**The electron affinity of films that contain gallium: a search for a set value**

We search among 9 films that contain gallium for one with an electron affinity of 4.267 eV. A difference of 0.040 eV is allowed. Each candidate is calculated in turn with vdW-DF-cx in SIESTA 5.4.2. The crystal structures were relaxed beforehand with PBEsol. The band gap of every candidate is known from earlier calculations. Here they are.

```
candidate           crystal structure    film  band gap (eV)
Al2Ga3SbAs4(11-20)                R3m   8.2 Å          0.947
Ga3AsPN(010)                       Cm   3.7 Å          2.064
Al2GaInP4(010)                     Cm   9.8 Å          0.985
GaBSbN(11-20)                    P3m1   3.4 Å          1.514
Ga2PN(11-20)                      R3m   5.3 Å          0.697
GaIn3As4(010)                      Cm  10.6 Å          0.835
AlGa4P5(11-20)                    R3m   3.8 Å          1.891
Ga4SbAs3(010)                      Cm  10.2 Å          1.109
GaAgTeSe(010)                      Cc  12.9 Å          1.217
```

Among films that contain gallium, a larger band gap mostly goes with a smaller electron affinity. Earlier results show this. It guides our choice.

The first candidate is AlGa4P5(11-20). Its electron affinity comes out as 3.623 eV. The result is too low. A crystal with a smaller band gap should help. We choose Ga4SbAs3(010), at 1.109 eV, and get 3.773 eV. The value is below the target. Next comes GaIn3As4(010), whose band gap is smaller at 0.835 eV. The result is 3.996 eV. Too low. We need a smaller band gap, so we take Ga2PN(11-20) (0.697 eV). It gives 4.385 eV. The search ends here without a match. From the results so far and the rule behind the search, the wanted crystal should have a band gap between 0.697 eV and 0.835 eV. No untried candidate falls in that range. The closest result was that of Ga2PN(11-20), at 4.385 eV.